Goal: find the strain along [1-100] under uniaxial stress at which BN (P6_3/mmc) has a volume per atom of 9.010 Å³, within 0.020 Å³. We use LDA calculations in CP2K 2026.2. Values are available at -3, -1.5, 0, +1.5 and +3 %. Other settings have no entries.

The search begins at 0 %, with a result of 8.784 Å³. The value so far is too low. Since stretching a crystal usually gives it more volume, the next run uses +1.5 %. It gives 8.894 Å³.

By a straight line through the last two points, the target lies at about +3.1 %. Nearest setting: +3 %. Result: 9.007 Å³. That is within the tolerance. In total the search took three runs.